# Identification of a crystal with a prescribed ionisation energy among films that contain germanium

The task is to identify which of 11 films that contain germanium has an ionisation energy of 6.6 eV within 0.1 eV. Candidates are calculated one after another with r2SCAN, using the unnamed plane-wave code. The candidates are listed below together with their band gap, taken from earlier calculations.

| candidate | crystal structure | film | band gap (eV) |
|---|---|---|---|
| Zn2GeSnAs4(100) | I-4 | 11.5 Å | 0.6 |
| Ge2SnO6(001) | C2/c | 5.3 Å | 1.8 |
| Ge3N4(0001) | P6_3/m | 7.8 Å | 1.2 |
| Cd2Ge2As3N(110) | – | 8 Å, N at the surface | 0.8 |
| Mg4SiGe(101) | P4/mmm | 14.5 Å | 0.6 |
| In2Ge2O7(110) | C2/m | 10.5 Å | 2.4 |
| Si3Ge2(001) | C2/m | 10.7 Å, H-capped | 1.5 |
| ZrGe2O6(10-11) | – | 12 Å, O at the surface | 3.8 |
| GeO2(101) | rutile | 7.3 Å | 2.9 |
| ZnGeO3(100) | Pnma | 5.1 Å | 2.0 |
| SiGeN2O(100) | P2_1 | 4.8 Å | 3.3 |

Among films that contain germanium, earlier results indicate that the ionisation energy is mostly higher where the band gap is larger. This trend was used in selecting candidates.

The search is started with ZrGe2O6(10-11), which gives 7.4 eV.

Since the value is too high, the search moves to a smaller band gap. For SiGeN2O(100), with 3.3 eV, 7.1 eV is obtained.

Based on a straight line through the last two values, the target lies at a band gap of approximately 2.5 eV. The closest candidate not yet calculated is In2Ge2O7(110), at 2.4 eV, and its result is 7.7 eV.

The result for In2Ge2O7(110) departs from the target despite the rule of thumb. Since the band gap is evidently not all that matters, the search is continued with the remaining candidates. With the result above the target, Si3Ge2(001) is selected next for its smaller band gap of 1.5 eV. This yields 5.0 eV.

Assuming a linear relation between the last two points, the target corresponds to a band gap of roughly 2.0 eV. Among the candidates left, ZnGeO3(100) is closest at 2.0 eV, and it yields 6.6 eV.

As this value lies within the tolerance of the target, the search among the crystals was concluded with this candidate.